This search targets a volume per atom of 31.25 Å³ (within 0.60 Å³) among 10 crystals that contain indium. I calculate candidates one by one with PBE in VASP 6.6.1. Below, the candidates are listed with their mean atomic mass, which is already known.

| candidate | structure | mean atomic mass (u) |
|---|---|---|
| InBiO | P6_3/mmc | 113.27 |
| Al3InSb4 | Pm | 85.35 |
| Ga3In2 | I4/mmm | 87.76 |
| Sc4InSb | F-43m | 69.40 |
| InB3As4 | Amm2 | 55.87 |
| InMoTe3 | cubic perovskite | 118.71 |
| InP | Cm | 72.90 |
| InFe2H3 | P-3m1 | 38.26 |
| CsIn2 | fluorite | 120.85 |
| InCu2 | P6_3/mmc | 80.64 |

I guide the selection by a trend seen in earlier results for crystals that contain indium: a higher mean atomic mass mostly comes with a larger volume per atom.

For the first candidate, InBiO, the calculation gives 21.37 Å³. The result falls short of the target. I therefore choose CsIn2, whose mean atomic mass is higher at 120.85 u, and obtain 51.11 Å³. A linear estimate from the last two points gives a mean atomic mass of about 115.79 u. I therefore calculate InMoTe3, with 118.71 u the closest remaining, and get 31.15 Å³. The value agrees with 31.25 Å³ within the tolerance, so this crystal is the answer to the search.